Steering Ba3Ti2SnO9 (Cmmm) towards a target uniaxial stress through the strain along [100] under uniaxial stress

Calculations with SevenNet-0, run in SevenNet 0.13.0, are used to find the strain along [100] under uniaxial stress that brings the uniaxial stress of Ba3Ti2SnO9 (Cmmm) to 2.92 GPa, allowing 0.60 GPa either way. The calculations can only be run at a fixed set of settings, however: -2.4, -1.2, +1.2 and +2.4 %.

We begin at +2.4 %, which yields 5.51 GPa.

So far the value is too high. Since more stretching needs more tensile stress, the next setting to try is +1.2 %, which gives 2.84 GPa.

Close enough to the target of 2.92 GPa, that result ends the search.